This search goes through 9 crystals that contain manganese to find one with a maximum atomic spin moment of 4.2 μB, within 0.1 μB. Candidates are calculated one by one with PBEsol, using GPAW 26.7.0.

Each candidate's volume per atom is known from earlier calculations. The values are:

```
candidate	structure	volume per atom (Å³)
Mn3Ga	I4/mmm	12.06
MnAlCoNi	P4mm	11.59
MnAg2Si	Heusler	15.47
MnCo2Si	Heusler	10.84
Mn2TeSe	R-3m	20.37
MnFe2Pd5Pt2	P4mm	14.10
MnSe	zinc blende	24.62
BaMnCu2	P4/mmm	19.02
TaMn3Zn4	Cmmm	13.45
```

To decide which candidate to try, we use what is known about crystals that contain manganese. Earlier results show that those with a larger volume per atom mostly have a larger maximum atomic spin moment.

First, MnAg2Si is calculated. The result is a maximum atomic spin moment of 3.7 μB. This is too low, so the next candidate should have a larger volume per atom. We take BaMnCu2, whose volume per atom is 19.02 Å³. It gives 3.6 μB. For BaMnCu2, the value went the wrong way, contrary to the rule of thumb. This shows that the volume per atom is not the only factor. We continue. To raise the result, we choose a larger volume per atom. The candidate MnSe (24.62 Å³) gives 4.2 μB. No further crystals need to be checked, because this result is within the tolerance. This crystal is the one that was looked for.